We have 11 crystals of four elements. We want one with an effective electron mass of 0.377 mₑ, give or take 0.010 mₑ. Each candidate is calculated separately with PBE in GPAW. First, the known values. Earlier calculations give each candidate's band gap, as listed here.

<table>
<tr><th>candidate</th><th>band gap (eV)</th></tr>
<tr><td>Al3GaSbAs3 (R3m)</td><td>0.59</td></tr>
<tr><td>SiGe2Sn3N8 (Pm)</td><td>0.84</td></tr>
<tr><td>RbCaIBr2 (Pmma)</td><td>3.53</td></tr>
<tr><td>Rb2CaZnBr6 (Fm-3m)</td><td>2.59</td></tr>
<tr><td>Si2Ge3SnN8 (R-3m)</td><td>1.26</td></tr>
<tr><td>BaSrMg4Sb4 (P-3m1)</td><td>0.90</td></tr>
<tr><td>HfSi2SnO8 (P-1)</td><td>2.60</td></tr>
<tr><td>MgZnCd2Te4 (Cm)</td><td>1.00</td></tr>
<tr><td>Cs2SnPbI6 (P4/m)</td><td>1.01</td></tr>
<tr><td>HfSiSn2O8 (P-1)</td><td>2.38</td></tr>
<tr><td>SiSbAsO7 (P6_3)</td><td>2.15</td></tr>
</table>

Here is a rule of thumb for crystals of four elements. When the band gap is larger, the effective electron mass is mostly larger, too. Earlier results support this, and we use it to choose. Take Al3GaSbAs3 first. It gives 0.079 mₑ. That is too low. So we want a crystal whose band gap is larger. We take HfSi2SnO8, with a band gap of 2.60 eV. It gives 0.374 mₑ. This is close enough to 0.377 mₑ. So this crystal is the one we wanted.